The task is to find the share of Si replaced by B that brings the lattice parameter a of Si3Ge (Cm) to 20.07 Å, within 0.01 Å. Each run is a calculation with PBEsol in GPAW 26.7.0. Only the settings 0, 2.78, 5.56 and 11.11 % can be computed. Values between them are not available.

At 0 %, the starting point, the value is 20.18 Å. The value from the first run is too high. That run used the outermost setting, so nothing lies further in that direction. We therefore turn to 2.78 %, and obtain 20.07 Å. The result is close enough to 20.07 Å. The search is complete after two runs.